For SiGe (P-3m1), I searched for the biaxial strain in the (0001) plane that gives a maximum zone-centre phonon frequency without LO shift of 381 cm⁻¹ within 5 cm⁻¹, using calculations with GFN1-xTB in tblite. My calculations are limited to the settings 0, +1.5, +3 and +4.5 %.

I began with a run at +1.5 %, which gave 412 cm⁻¹. Since the result was too high and a single run did not show the direction, I ran a second calculation at +3 %, which gave 378 cm⁻¹. Since this lies within the tolerance, I took it as the final result and stopped.